### Going through crystals of space group P-3m1 to hit a chosen minimum direct gap

We're looking among 11 crystals of space group P-3m1 for one with a minimum direct gap of 1.41 eV, to within 0.08 eV. We work through them one by one, using LDA in Quantum ESPRESSO 7.5. Before any of this, the crystal structures were relaxed using PBE.

We start from the mean atomic mass of each candidate, which is already known:

| candidate | mean atomic mass (u) |
|---|---|
| Y2O3 | 45 |
| ScGa3O6 | 35 |
| Y2AlN3 | 41 |
| LaIn2N3 | 68 |
| Na2GaCoO4 | 30 |
| Li2ZrN2 | 27 |
| Na2PtC2 | 53 |
| Rb2PdC2 | 60 |
| AlIn2N3 | 50 |
| Li2HfN2 | 44 |
| Rb2PtC2 | 78 |

In crystals of space group P-3m1, the trend from earlier results is that the minimum direct gap is mostly smaller where the mean atomic mass is higher. We'll let that guide the choice.

The first candidate is LaIn2N3, which gives 0.72 eV. Too low. Next is Rb2PdC2, whose mean atomic mass is lower at 60 u, and it gives 1.47 eV. This one meets the target of 1.41 eV within the tolerance, which makes it the crystal we were after.